We want the formation energy of Zn4TeSe3 (P-43m) to be −0.932 eV/atom, within 0.020 eV/atom, and vary the share of Se replaced by O to get there. The calculations use PBE in VASP. The calculations are limited to 0, 33.3, 66.7 and 100 %, and no other settings are possible.

A first calculation at 33.3 % gives −0.677 eV/atom. The result lies above the target. To find the direction, a second point is calculated at 100 %. It gives −0.937 eV/atom. With this, the target −0.932 eV/atom is met within the tolerance. The search is complete.